For Ge2TeS (Cm), the strain along [100] under uniaxial stress is sought that gives a uniaxial stress of 0.63 GPa to within 0.08 GPa. Each setting is evaluated with rev-vdW-DF2 in CP2K. Runs can be carried out at -2.4, -1.2, +1.2 and +2.4 %, and at no other settings.

At +1.2 %, the initial calculation yields 0.36 GPa.

It is known that more stretching needs more tensile stress. With the current value too low, the search therefore continues at +2.4 %, where the result is 0.68 GPa.

In total two runs were needed, as this result falls within the tolerance.

An interpolation between the calculated points places exactly 0.63 GPa at about +2.21 %.